The task is to find the biaxial strain in the (0001) plane that brings the c-axis phonon-limited resistivity at 300 K of Ga3Pt2 (P-3m1) to 25.03 μΩ cm, within 0.05 μΩ cm, with PBEsol calculations in the unnamed code. Runs could be performed at -0.75, 0, +0.75 and +1.5 % and at no other settings.

A first calculation at 0 % gives 26.09 μΩ cm.

Since the value is too high and one run leaves the direction open, the next run is at +1.5 %, giving 25.03 μΩ cm. This falls within the tolerance, which concludes the search.